**Worked example: the biaxial strain in the (001) plane at which HfSiO4 (F-43m) reaches a given birefringence**

The task is to find the biaxial strain in the (001) plane at which HfSiO4 (F-43m) has a birefringence of 0.0270, within 0.0010. Each trial is a PBE calculation in VASP 6.6.1. Runs are available at -2.25, -1.5, -0.75 and 0 % only, so the answer must be sought among these settings.

At 0 % the calculation gives 0.0000. With the first run made at a limit of the range and its value too low, settings on only one side are left for consideration. -0.75 % is selected next. The result is 0.0100. Drawing a straight line through the two most recent results, we expect the target near -2.03 %. We therefore run at -2.25 %, the closest setting to hand, and obtain 0.0267. This meets the target of 0.0270 within the tolerance, and the search ends after three runs.